Which of these 12 crystals that contain zinc reaches a band gap of 3.40 eV, within 0.10 eV? We find out by running r2SCAN in the unnamed code on one candidate after another.

The table lists the formation energy of each candidate, as known from earlier calculations.

```
candidate,structure,formation energy (eV/atom)
Zn5PbTe5S,P3m1,-0.5175
Zn3AlInO6,R3m,-2.0515
CaZn5CdNi5,P3m1,-0.1031
ZnS,zinc blende,-0.9980
Zn3Ga3SbAs2S3,Cm,-0.6193
Th2ZnN3,Immm,-1.3767
ScZn2Al2InO8,C2/m,-2.6185
Zn3Hg2SeS4,R3m,-0.6276
Zn4CdTeSe4,Imm2,-0.7542
Zn2Cd2TeS3,P3m1,-0.7196
Zn3Au,Cu3Au type,-0.1225
HfZnN2,P3m1,-1.1726
```

For crystals that contain zinc, earlier results suggest a simple rule: a higher formation energy mostly means a smaller band gap. We follow it here. First up is Zn3AlInO6, with a band gap of 1.87 eV. That is too low, so next we take a crystal with a lower formation energy: ScZn2Al2InO8, whose formation energy is -2.6185 eV/atom. It gives 3.38 eV. So this is the crystal we wanted, and the search ends here.